For AlGa2In3Sb6 (Cm), the density depends on the biaxial strain in the (001) plane. The search seeks a density of 5.54 g/cm³, within 0.01 g/cm³. The calculations use MACE 0.3.16 with MACE-MPA-0+D3(BJ). Runs can be made at -1.5, -0.75, 0, +0.75 and +1.5 % only.

The search starts at 0 %. This gives 5.43 g/cm³. So far the value was too low. The search moved to −1.5 % because stretching a crystal usually lowers its density. This run gave 5.54 g/cm³. This is within the tolerance, and the search ended.